Calculations with LDA in Quantum ESPRESSO are used to identify which of 9 crystals that contain gallium reaches an estimated Vickers hardness of 5.0 GPa, within 0.4 GPa. The candidates are treated one at a time.

For each candidate, the formation energy is already known from previous calculations:

| candidate | structure | formation energy (eV/atom) |
|---|---|---|
| Al5GaN6 | P31m | -1.57 |
| GaP | zinc blende | -0.42 |
| GaN | wurtzite | -0.79 |
| Ga2BP3 | P3m1 | -0.20 |
| Ga3As2P | I-4m2 | -0.34 |
| GaN | zinc blende | -0.78 |
| GaBP2 | P-4m2 | -0.21 |
| GaSb | zinc blende | -0.13 |
| GaB2P3 | P3m1 | -0.21 |

Among crystals that contain gallium, previous calculations indicate that a higher formation energy usually goes with a lower estimated Vickers hardness. This trend informs which candidate to examine next. The first calculation, for GaP, yields 8.4 GPa. The result exceeds the target, and the search turns to a higher formation energy. The choice is Ga2BP3, at -0.20 eV/atom, which yields 10.3 GPa. Contrary to expectation, Ga2BP3 lies further from the target. The formation energy alone does not decide the outcome, and the search goes on. Since the value is too high, the next candidate should have a higher formation energy. GaSb, with -0.13 eV/atom, gives 5.0 GPa. That matches the target of 5.0 GPa, so this crystal is the one being looked for.